We look for an elastic constant C13 of 29.8 GPa, within 2.0 GPa, among 10 crystals that contain arsenic. Each candidate is calculated in turn with PBEsol in VASP. From previous calculations, the mean nearest-neighbour distances of the candidates are:

```
candidate	structure	mean nearest-neighbour distance (Å)
AlGa4Sb2As3	R3m	2.50
GaBAs2	R3m	2.17
Mg4AsBr5	P-62m	2.60
In4SbAs3	P3m1	2.66
BeSnAs2	I-42d	2.35
CsSnAs	P6_3mc	2.99
CaNi2As2	I4/mmm	2.49
Sr2NiCuAs2	P-6m2	2.65
Ga2InAsP2	I-4m2	2.42
AlIn2AsN2	I-4m2	2.15
```

To choose among the candidates, we use what earlier results show for crystals that contain arsenic: a larger mean nearest-neighbour distance mostly comes with a lower elastic constant C13.

1. Candidate 1 is Ga2InAsP2. The calculation gives 53.9 GPa.
2. Since the value lies above the target, we take In4SbAs3, whose mean nearest-neighbour distance is larger at 2.66 Å. Its result is 29.0 GPa.

The result is within the tolerance. This is the crystal we were searching for.